**Pressure needed for a chosen volume per atom in SiO2 (P6_3/mmc)**

Which pressure brings the volume per atom of SiO2 (P6_3/mmc) to 17.284 Å³ within 0.030 Å³? Runs with MACE-MPA-0 in MACE answer this. We can only run the calculations at 0, 2, 4 and 6 GPa.

The first run, at 4 GPa, gives 16.843 Å³. The current value is too low, and pressure lowers the volume per atom. We therefore try 0 GPa and get 17.290 Å³. That is close enough to 17.284 Å³. The search stops after two runs. An interpolation between runs puts exactly 17.284 Å³ at about 0.05 GPa.